# Search among magnesium-doped crystals for a crystal with a given substitution energy

Aim: a crystal among 10 magnesium-doped crystals with a substitution energy of 4.27 eV, within 0.10 eV. Method: r2SCAN+rVV10 in the unnamed plane-wave code, one candidate at a time.

For each candidate the change in volume per atom is available from earlier calculations and is listed here.

```
candidate   crystal structure                      defect  change in volume (%)
As2Te3                   C2/m  Mg-doped, cell of 30 atoms                -0.638
NiSi2                fluorite  Mg-doped, cell of 48 atoms                 3.152
ScAl2In3N6               P31m  Mg-doped, cell of 36 atoms                -1.119
MoSe2                P6_3/mmc  Mg-doped, cell of 24 atoms                 1.732
CsLiMoO4                F-43m  Mg-doped, cell of 28 atoms                 2.461
ZrAg5                  P4/mmm  Mg-doped, cell of 24 atoms                 0.484
Mn2Al                  I4/mmm  Mg-doped, cell of 27 atoms                 2.574
Si5Sn                    P3m1  Mg-doped, cell of 24 atoms                 2.065
PbTe                rock salt  Mg-doped, cell of 32 atoms                -1.346
Ga2In6As7P                 Pm  Mg-doped, cell of 32 atoms                 0.910
```

I guide the choice by a trend seen in earlier results for magnesium-doped crystals: those with a larger change in volume per atom mostly have a higher substitution energy. I start with Mg-doped As2Te3. Its substitution energy comes out as -1.42 eV. With the result below the target, I go to a larger change in volume per atom and calculate Mg-doped NiSi2 (3.152 %). It gives 4.29 eV. The result is close enough to 4.27 eV, so this crystal is my answer.